**Finding the right pressure for the volume per atom of HfC (rock salt)**

To find the pressure at which HfC (rock salt) has a volume per atom of 11.788 Å³ (within 0.030 Å³), I did a series of PBEsol runs with VASP 6.6.1. The calculations can only be run at 0, 4, 8 and 12 GPa.

Starting at 0 GPa, I obtained 12.208 Å³. So far the value had come out too high. As pressure lowers the volume per atom, the sensible next step was 8 GPa, and that run gave 11.852 Å³. The last step helped but fell short, so the next run went further, to 12 GPa. The result was 11.692 Å³. So the search ends without a match. The target, 11.788 Å³, falls between the results for the neighbouring settings 8 GPa and 12 GPa, and neither is within the tolerance. The closest result is 11.852 Å³, for 8 GPa. On a straight line between the two, the target would be met at about 9.6 GPa.